# Finding the biaxial strain in the (0001) plane that gives TaNbCo4 (P-3m1) a target strain normal to the plane

Our aim is a strain normal to the plane of -0.8 % for TaNbCo4 (P-3m1), within 0.2 %. The setting to vary is the biaxial strain in the (0001) plane, and each run is a PBE calculation in VASP. Runs can be done at -2, -1, +1 and +2 %, but not at any setting in between or beyond.

The search begins at -2 %, with a result of 1.6 %. The current result is too high. Given that a crystal that is stretched in a plane usually gets thinner across it, the setting -1 % is the sensible next step, and it yields 0.8 %. From a straight line through the two latest results, the target should be reached at about +1.0 %. Running at +1 %, the nearest option, gives -0.7 %. This result is close enough, so no further runs are needed.